We want the volume per atom of La4AlCuO8 (C2/m) at 14.3 Å³, within 0.1 Å³, and need the biaxial strain in the (010) plane that gets us there. Method: MACE-MPA-0, program: MACE. The available settings are limited to -2.4, -1.2, 0, +1.2 and +2.4 %, and the answer must be sought among these.

Run 1 at +1.2 % gives 14.1 Å³.

+2.4 % is the next setting to try, since the current value is too low and stretching a crystal usually gives it more volume. It comes out at 14.3 Å³.

That matches 14.3 Å³ within the tolerance. Search finished.